Among 16 crystals that contain nitrogen, a crystal is sought whose band gap lies within 0.200 eV of 1.762 eV. The band gap is obtained candidate by candidate from TASK calculations in GPAW. The geometries were not relaxed in the present calculations. They had been relaxed earlier with PBE.

The table below gives the known mean atomic mass for every candidate.

| candidate | structure | mean atomic mass (u) |
|---|---|---|
| AlGa2In2N5 | C222_1 | 46.6 |
| GaAlN2 | R3m | 31.2 |
| InBN2 | P3m1 | 38.4 |
| ZnGeN2 | R3m | 41.5 |
| ZnSiN2 | R3m | 30.4 |
| MgCN2 | R-3m | 16.1 |
| Al3BN4 | P3m1 | 18.5 |
| GaN | wurtzite | 41.9 |
| GaAlN2 | P-4m2 | 31.2 |
| Ga2InN3 | Immm | 49.4 |
| AlBN2 | P3m1 | 16.5 |
| InN | wurtzite | 64.4 |
| Zr3Sn3N8 | R3 | 53.0 |
| Zr3Ge3N8 | R3 | 43.1 |
| Ga3InN4 | P-43m | 47.5 |
| MgSiN2 | Pna2_1 | 20.1 |

Within crystals that contain nitrogen, earlier results suggest that the band gap is mostly smaller where the mean atomic mass is higher. The candidates are chosen with this in mind. The first candidate is ZnGeN2, whose band gap comes out as 0.000 eV. Since the value falls short of the target, the next candidate was chosen with a lower mean atomic mass. This is ZnSiN2, at 30.4 u, and the result was 1.632 eV. As this agrees with the target of 1.762 eV, the crystal in question is the one sought, found after two runs.